We look for a volume per atom of 12.463 Å³, within 0.600 Å³, among 16 crystals that contain boron. One crystal is calculated at a time. The method is r2SCAN+D3(BJ), and the program is GPAW 26.7.0. Below is the mean atomic mass of each candidate, known before the search.

```
candidate    structure  mean atomic mass (u)
Na3BSeS2          C2/c                 31.84
InB5PN5           P3m1                 22.49
InBPN            P-6m2                 42.65
B4PN3            P-6m2                 14.53
BN           rock salt                 12.41
InBN2               R3                 38.41
AlBSbAs            R3m                 58.62
AlBN2            P-4m2                 16.45
Ga2BAs2P          Imm2                 55.18
B2PN             P-6m2                 16.65
B2PN                Cm                 16.65
AlB3N4           P-6m2                 14.43
BN         zinc blende                 12.41
AlB3As4           Imm2                 44.89
B2AsP            P-4m2                 31.88
InB5N6           P-62m                 21.08
```

The choice of candidate relies on earlier results for crystals that contain boron. In those results, the volume per atom is mostly larger where the mean atomic mass is higher.

The search starts with Ga2BAs2P. The result is 18.451 Å³. The last result is too high. A lower mean atomic mass should help, so InBN2 (38.41 u) is calculated. It gives 12.154 Å³. InBN2 meets the target with 12.154 Å³.